The task is to find, among 11 crystals with the zinc-blende structure, a crystal with a volume per atom of 32.693 Å³ give or take 0.800 Å³. We work through the candidates one by one, using PET-MAD-S 1.6 in UPET. The mean atomic mass of the candidates is already available and is listed here.

| candidate | mean atomic mass (u) |
|---|---|
| PbS | 119.63 |
| BP | 20.89 |
| TiGe | 60.25 |
| BAs | 42.87 |
| HgS | 116.33 |
| GePb | 139.91 |
| BN | 12.41 |
| NbC | 52.46 |
| NbP | 61.94 |
| CdO | 64.20 |
| BSb | 66.28 |

For crystals with the zinc-blende structure, earlier results point to a simple trend: the mean atomic mass and the volume per atom tend to rise together, so a higher mean atomic mass mostly means a larger volume per atom. That trend guides our choice. We begin with TiGe, which gives 24.508 Å³. The result is below the target. We therefore move to a higher mean atomic mass and try HgS (116.33 u), which gives 26.152 Å³. The value lies below the target, so we turn to GePb, whose mean atomic mass of 139.91 u is higher. It comes out at 32.281 Å³. This is the crystal we were looking for.